Setting the share of Sb replaced by As for a given mean nearest-neighbour distance of Al3GaSb4 (P-43m)

The mean nearest-neighbour distance of Al3GaSb4 (P-43m) is to be brought to 2.507 Å, within 0.007 Å, by choice of the share of Sb replaced by As. Runs at several settings are calculated with PET-OMAD-S in UPET. The runs are restricted to 0, 25, 50, 75 and 100 %.

First, 25 % is tried. This gives 2.557 Å. This lies above the target. To see which way to go, a second run is made at 50 %, which gives 2.527 Å.

About 67 % is obtained as a linear estimate from the last two runs. 75 % is the nearest setting available, and 2.493 Å is found there. A setting that meets the tolerance was not found. The results at 50 % and 75 %, which are neighbours among the available settings, lie on either side of 2.507 Å, and the one at 75 % is closest, with 2.493 Å. By linear interpolation, 2.507 Å would be reached at about 65 %.